Which of 11 crystals of four elements has an effective electron mass of 0.14 mₑ, within 0.02 mₑ? The effective electron mass is calculated with r2SCAN in the unnamed code, one candidate at a time.

Earlier calculations give the minimum direct gap of each candidate:

<table>
<tr><th>candidate</th><th>minimum direct gap (eV)</th></tr>
<tr><td>ZrSi4GeN8 (Pm)</td><td>3.117</td></tr>
<tr><td>SrCaHf2O6 (Fm-3m)</td><td>4.326</td></tr>
<tr><td>Zn3HgSeS3 (R3m)</td><td>1.464</td></tr>
<tr><td>AlGaAu2O4 (R-3m)</td><td>2.195</td></tr>
<tr><td>SrCaSn2O6 (Fm-3m)</td><td>2.396</td></tr>
<tr><td>ScZn3InO6 (R3m)</td><td>1.842</td></tr>
<tr><td>Zn3CdSeS3 (R3m)</td><td>2.003</td></tr>
<tr><td>Ba2TaBiO6 (Fm-3m)</td><td>3.011</td></tr>
<tr><td>Li4Zn4AsP3 (P-43m)</td><td>1.336</td></tr>
<tr><td>Mg2ZnCdTe4 (P3m1)</td><td>1.651</td></tr>
<tr><td>YSc2In2N5 (R3m)</td><td>2.092</td></tr>
</table>

Guide: for crystals of four elements, earlier results show a larger effective electron mass mostly where the minimum direct gap is larger. Start with ScZn3InO6: 0.26 mₑ. Too high. Next is Zn3HgSeS3, whose minimum direct gap is smaller (1.464 eV). Result: 0.14 mₑ. The result meets 0.14 mₑ within the tolerance, and this crystal is the one looked for.